This study searches 8 crystals of space group P4/nmm for a Young's modulus of 43.1 GPa within 2.0 GPa. Each candidate is evaluated in turn with PET-OMat-S+D3(BJ) as implemented in UPET 0.3.1. The formation energy of each candidate, known from earlier calculations, is listed below.

```
candidate  formation energy (eV/atom)
KCdP                           -0.368
SrCaH4                         -0.602
TiBrCl                         -1.202
CaLiSb                         -0.975
CsCdP                          -0.354
ZnSe                           -0.500
CsMgSb                         -0.583
RbMgSb                         -0.570
```

Among crystals of space group P4/nmm, previous calculations show that a higher formation energy generally accompanies a lower Young's modulus. The selection is informed by this correlation.

For the first candidate, SrCaH4, the calculated Young's modulus is 73.7 GPa. With the value too high, a higher formation energy is sought, and CsCdP (-0.354 eV/atom) is selected. It returns 40.1 GPa. A linear estimate from the last two results suggests that the target corresponds to a formation energy near -0.376 eV/atom. The nearest remaining candidate is KCdP, with -0.368 eV/atom, which yields 47.6 GPa. On the basis of the results obtained and the rule guiding the search, the sought crystal is expected to have a formation energy between -0.368 eV/atom and -0.354 eV/atom. None of the remaining untested candidates falls within this interval, and the search therefore ends without a match after three runs. The closest result was obtained for CsCdP, at 40.1 GPa.